# Finding a match for a given formation energy in crystals of space group Imm2

Task: find which of 12 crystals of space group Imm2 has a formation energy of -1.759 eV/atom, within 0.070 eV/atom. The formation energy is calculated for one candidate at a time, with vdW-DF-C09 in SIESTA 5.4.2.

The search starts from the known mean atomic mass of each crystal, listed here.

| candidate | mean atomic mass (u) |
|---|---|
| HfTiMoN3 | 61 |
| ZrHfTiN3 | 60 |
| Li2SiTe3 | 71 |
| Sr2TaS2O2 | 65 |
| HfNbMoN3 | 68 |
| GaIn2As2P | 80 |
| Li2SnTe3 | 86 |
| Sr2IrS2O2 | 66 |
| TiReMo2S8 | 57 |
| Li2GeTe3 | 78 |
| Mg2Zn2CdSe5 | 69 |
| ZrHfNbN3 | 67 |

The choice follows a trend seen in earlier results. For crystals of space group Imm2, those with a higher mean atomic mass mostly have a higher formation energy. The first run is on GaIn2As2P. It gives -0.204 eV/atom. Too high, so we look for a lower mean atomic mass. HfTiMoN3 has 61 u. It gives -1.739 eV/atom. This is the crystal that was looked for. The search ends after two runs.